Choosing from crystals of space group Fmmm by shear modulus

The target is a shear modulus of 58 GPa, within 2 GPa, among 11 crystals of space group Fmmm. Each candidate's shear modulus is calculated in turn with PET-OMAD-S in UPET 0.3.1. Previous calculations provide the volume per atom for all candidates, as follows:

| candidate | volume per atom (Å³) |
|---|---|
| TaMo2 | 16.02 |
| TaMoSi | 14.99 |
| In3Ru2Pb | 21.38 |
| BaAl2Ga2 | 22.40 |
| ZrMoSi | 16.09 |
| Ta2WMo2 | 16.27 |
| ReMo2 | 15.09 |
| TaW2 | 16.26 |
| NbMo2 | 15.98 |
| Zr3TaSi2Ge2 | 17.54 |
| ZrTa3Si2Ge2 | 16.46 |

Earlier results for crystals of space group Fmmm point to a rule that holds for most of them: a larger volume per atom goes with a lower shear modulus. The candidates were picked on that basis.

1. The first candidate is In3Ru2Pb, with a shear modulus of 51 GPa.
2. That is too low, so the next candidate has a smaller volume per atom: Zr3TaSi2Ge2, at 17.54 Å³. It gives 39 GPa.
3. Contrary to expectation from volume per atom, the result for Zr3TaSi2Ge2 lies further from the target. The search continues with another candidate. Since the value is too low, the next choice is NbMo2, whose volume per atom is smaller at 15.98 Å³. The result is 75 GPa.
4. A straight line through the last two results puts the target at a volume per atom of about 16.72 Å³. Of those left, ZrTa3Si2Ge2 comes nearest (16.46 Å³), and it gives 57 GPa.

This is the crystal I was looking for, so the search ends here.